Target: a volume per atom of 13.74 Å³ for FeC5O5 (C2/c), within 0.10 Å³. The setting varied is pressure, and each run uses rVV10 in the unnamed code. Only the following settings can be calculated: 0, 1.5, 3 and 4.5 GPa.

The first run, at 0 GPa, gives 15.15 Å³. So far the value is too high. It is known that pressure lowers the volume per atom. Accordingly, 3 GPa is tried next and gives 13.05 Å³. A linear estimate from the last two runs puts the target near 2.0 GPa. The closest setting available, 1.5 GPa, gives 13.78 Å³. The result is close enough to the target, and no further runs are needed.